At which biaxial strain in the (0001) plane does the mean nearest-neighbour distance of PtS2 (CdI2 type) reach 2.4132 Å, within 0.0010 Å? Calculations with PBE+D3(BJ) in GPAW 26.7.0 are used to answer this question. Within this study, a crystal can be computed at -1, 0, +1 and +2 % only.

The first run, at 0 %, gives 2.3958 Å. It is well established that stretching a crystal usually moves its atoms apart. As the current result was too low, the setting +1 % was the sensible next choice, and it returned 2.4042 Å.

The two latest results, joined by a straight line, suggest about +2.1 %. At +2 %, the closest available value, the calculation gives 2.4130 Å. This meets the target within the tolerance, and three runs were needed in all.

All runs mentioned in the preceding account appear in the table below, listed in the order in which they were performed.

```
strain (%)  mean nearest-neighbour distance (Å)
0                                        2.3958
1                                        2.4042
2                                        2.4130
```